The task: find the strain along a shortest lattice vector under uniaxial stress that gives TaSeS (single layer) a mean nearest-neighbour distance of 2.489 Å, within 0.001 Å. We calculate with PBEsol in GPAW. We restrict the search to the settings we can compute, which are 0, +1, +2 and +3 %.

Run one uses 0 % and yields 2.501 Å.

The first run used a setting at one end of the range and gave a value that is too high. Only settings on one side remain. The next run therefore uses +2 %, which gives 2.493 Å.

We draw a straight line through the last two results. It hits the target near +3.0 %. We run at +3 %, the closest setting, and get 2.489 Å.

That is close enough to 2.489 Å, and we stop here after three runs.